The question here is at which strain along [100] under uniaxial stress the volume per atom of K2BiPCO7 (P2_1/m) reaches 17.093 Å³, to within 0.020 Å³. We answer it with PBEsol calculations in VASP. Only the settings 0, +1.5, +3 and +4.5 % are available for runs.

The first run, at +4.5 %, gives 17.320 Å³.

The current value is too high. It is known that stretching a crystal usually gives it more volume, so +1.5 % is the sensible next step. The run at +1.5 % gives 17.102 Å³.

The result lies within the tolerance, which ends the search after two runs.